For Hf4Ni7Ge6 (Im-3m), the strain along [001] under uniaxial stress is sought at which the density comes to 10.539 g/cm³, within 0.006 g/cm³. Each run is a calculation with MACE-MPA-0 in MACE. The set of settings at which calculations were possible is limited to -0.8, 0, +0.8 and +1.6 %.

The first calculation, at 0 %, gives 10.503 g/cm³.

At this stage the result is too low. It is known that stretching a crystal usually lowers its density, and the search therefore moves to −0.8 %. This setting gives 10.541 g/cm³. With this result inside the tolerance, the search is complete after two runs.